Among 12 films that contain sulfur, which one reaches a work function of 4.634 eV within 0.070 eV? PBE calculations in VASP test one candidate at a time.

The mean nearest-neighbour distance of each candidate is known from earlier calculations and is listed below.

```
candidate         crystal structure                    film  mean nearest-neighbour distance (Å)
BaNiS2(100)                  P4/nmm                   6.6 Å                               2.4636
TiS2(001)                     Fd-3m                   7.4 Å                               2.3489
CoSbS(100)                   Pmn2_1                   7.3 Å                               2.2441
NiS2(001)                      Pnma                  11.1 Å                               2.1700
CeAsS(100)                   P4/nmm                   3.9 Å                               2.6554
SnS(110)                  rock salt                  10.1 Å                               2.7776
Ti3SeS2(10-10)                    –  8 Å, Se at the surface                               2.4273
Ba2Ta2S5O(10-10)                  –  12 Å, O at the surface                               2.4976
Ni2SeS(11-20)                 P-6m2                   3.6 Å                               2.2533
ZnCuS4(001)                  P2_1/c                   8.9 Å                               2.1882
GaW4S8(001)                   F-43m                   9.8 Å                               2.3348
TaInS2O2(100)                  Cmmm                  10.1 Å                               2.1342
```

The search is guided by a trend seen in earlier results for films that contain sulfur: where the mean nearest-neighbour distance is larger, the work function is mostly smaller. First comes NiS2(001). Its work function is 5.142 eV. The result is too high. A crystal with a larger mean nearest-neighbour distance follows, Ni2SeS(11-20) at 2.2533 Å, and gives 4.854 eV. A straight line through the last two results puts the target at a mean nearest-neighbour distance of about 2.3169 Å. Of the crystals left, GaW4S8(001) comes nearest (2.3348 Å) and gives 4.604 eV. The result lies within the tolerance, so this crystal is the one sought. The search took three runs.